I searched 12 crystals of space group P2 that contain oxygen for a band gap of 3.13 eV within 0.20 eV. The band gap of each candidate was computed individually with PBE in GPAW.

Earlier calculations provide the following values of the volume per atom for the candidates.

| candidate | volume per atom (Å³) |
|---|---|
| Zr2TiSi3O12 | 16.48 |
| HfSiGe2O8 | 9.83 |
| SiGePbO6 | 18.24 |
| ZrSiO4 | 18.73 |
| Co2WMoO8 | 10.95 |
| InCu3O2 | 16.16 |
| MgCdW2O8 | 12.14 |
| TiSiCO6 | 13.66 |
| MgCuW2O8 | 11.26 |
| ZrHfGe2O8 | 12.61 |
| SiGeSnO6 | 17.79 |
| ZrSiGeO6 | 18.71 |

In earlier results for crystals of space group P2 that contain oxygen, those with a larger volume per atom mostly had a larger band gap. I relied on this when choosing the next candidate. I began with Zr2TiSi3O12, which gave 4.15 eV. This is too high, so I turned to a crystal with a smaller volume per atom: TiSiCO6, whose volume per atom is 13.66 Å³. It gave 3.66 eV. From the last two results, a linear estimate pointed to a volume per atom of about 10.61 Å³. Among the remaining candidates, Co2WMoO8 was closest, with 10.95 Å³, and its result was 0.00 eV. A straight line through the last two results put the target at a volume per atom of about 13.27 Å³. Of the remaining candidates, ZrHfGe2O8 came nearest (12.61 Å³) and gave 3.34 eV. I estimated the required volume per atom at about 12.51 Å³ with a straight line through the last two points. MgCdW2O8, at 12.14 Å³, was the closest match left and gave 3.13 eV. With this result inside the tolerance, this crystal is the one sought, found after five runs.